### Finding the strain along [100] under uniaxial stress that gives CsSnIBrCl (P4/mmm) a target mean nearest-neighbour distance

Target: a mean nearest-neighbour distance of 3.089 Å for CsSnIBrCl (P4/mmm), within 0.001 Å. The setting varied is strain along [100] under uniaxial stress, and each run is carried out with PET-OMAD-S in UPET. Only the settings -2.4, -1.2, 0, +1.2 and +2.4 % are available for runs in this workflow.

We start at +1.2 %, which gives 3.085 Å. Because stretching a crystal usually moves its atoms apart and the current value is too low, the workflow selects +2.4 % as the next setting. It returns 3.089 Å. The run at +2.4 % gives 3.089 Å, which is close enough to 3.089 Å. In total, two runs were needed.